Which of 11 crystals that contain copper has a bulk modulus of 24.38 GPa, within 6.00 GPa? We calculate the bulk modulus with PBE in GPAW 26.7.0, one candidate at a time.

The table lists the formation energy for each candidate. These values come from earlier calculations.

| candidate | formation energy (eV/atom) |
|---|---|
| LiIn4Cu (I422) | −0.081 |
| ZrCu2Au (Heusler) | −0.288 |
| AlCoCu2 (P4/mmm) | −0.184 |
| Cu3Rh (Cu3Au type) | 0.046 |
| CuGePF (P4/mmm) | −0.545 |
| Na2CuSbI6 (P4/m) | −0.657 |
| CoCu (P4/mmm) | 0.176 |
| In4CuAg (I422) | −0.013 |
| CuRe (P4/mmm) | 0.388 |
| Li3Cu (Cu3Au type) | 0.011 |
| CuAgBr2 (R3m) | −0.356 |

For crystals that contain copper, a higher formation energy mostly means a higher bulk modulus. We use this to choose the next candidate.

We calculate LiIn4Cu first. It gives 45.71 GPa. This is too high. So the next crystal should have a lower formation energy. We take AlCoCu2, with formation energy −0.184 eV/atom. It gives 157.71 GPa. The result for AlCoCu2 moved away from the target. This goes against the rule of thumb. So formation energy is not all that counts. The search goes on. Since the result is too high, we choose a crystal with a lower formation energy. This is Na2CuSbI6, at −0.657 eV/atom. Its result is 20.97 GPa. So the search ends with this crystal, close enough to 24.38 GPa.